A search for a target strain normal to the plane of TiPtSi (Pnma) by adjusting the biaxial strain in the (010) plane

Calculations with PBEsol in the unnamed plane-wave code are used to find the biaxial strain in the (010) plane at which TiPtSi (Pnma) has a strain normal to the plane of -0.960 %, to within 0.200 %. At settings other than -2, -1, +1 and +2 %, no runs could be done.

Starting at -1 % gives a value of 0.977 %. Up to this point the value was too high. It is known that a crystal that is stretched in a plane usually gets thinner across it, so the search moved to +2 % and obtained -1.963 %. The last two runs give a linear estimate of about +1.0 %. The nearest setting to this is +1 %, where the result is -0.969 %. This meets the target within the tolerance, which ended the search.